Which of 13 single layers that contain chlorine has an electron affinity of 3.16 eV, within 0.10 eV? The electron affinity is calculated for one candidate at a time with HSEsol in VASP. The geometries were not optimised in these runs but taken from relaxations performed with PBEsol.

Earlier calculations provide the band gap for every candidate, as given in the following table.

```
candidate   band gap (eV)
CaCdCl4              5.56
LiBiCl4              3.76
AlClO                7.39
MgCl2                7.44
CdGeBr2Cl4           3.46
CoCl2                3.67
NaBiCl4              3.71
NiCl2                3.89
CaHgCl4              3.93
CdGeBr4Cl2           2.98
CaZnCl4              5.74
KBiCl4               3.58
CdGeCl6              4.05
```

The selection is guided by a trend seen in earlier results for single layers that contain chlorine: those with a larger band gap tend to have a smaller electron affinity.

MgCl2 is calculated first. Its electron affinity is 1.79 eV. Since the value falls short of the target, the next candidate has a smaller band gap. This is CaCdCl4 (5.56 eV), which yields 3.43 eV. Drawing a straight line through the last two points gives a band gap of approximately 5.87 eV. Among the candidates not yet calculated, CaZnCl4 (5.74 eV) is nearest, and it gives 3.19 eV. This is the crystal that was sought, and the search ends here.